## Search among films with (001) faces for a given electron affinity

The question is which of 10 films with (001) faces reaches an electron affinity of 5.04 eV, with a tolerance of 0.07 eV. Candidates are calculated individually with PBE+D3 in CP2K. Geometries come from a prior relaxation with PBE. The band gap of each candidate is known from earlier calculations and is listed below.

```
candidate      crystal structure                    film  band gap (eV)
Si5Te2O8(001)                  –  9 Å, Te at the surface          1.515
Si5Se2O8(001)                  –  9 Å, Se at the surface          2.374
AlPO4(001)                  P2_1                  13.5 Å          4.495
SiO2(001)                      –   9 Å, O at the surface          3.508
KClO4(001)                  Pnma                   7.4 Å          5.457
ZnAs(001)                   Pbca                   7.6 Å          0.853
Si5S2O8(001)                   –   9 Å, S at the surface          2.826
SiGeO4(001)               P2_1/c                   7.0 Å          2.897
AgP2(001)                 P2_1/c                  18.1 Å          0.270
SrSnO3(001)                 Pnma                  11.6 Å          1.072
```

The candidates are films with (001) faces. For such films with (001) faces, earlier results link a larger band gap with a smaller electron affinity in most cases. The choice relies on this link.

Starting with Si5Se2O8(001), the result is 4.06 eV.

The value falls short of the target, so the search moves to a smaller band gap. AgP2(001), at 0.270 eV, gives 5.00 eV.

This crystal is the one that was looked for, and the search ends here.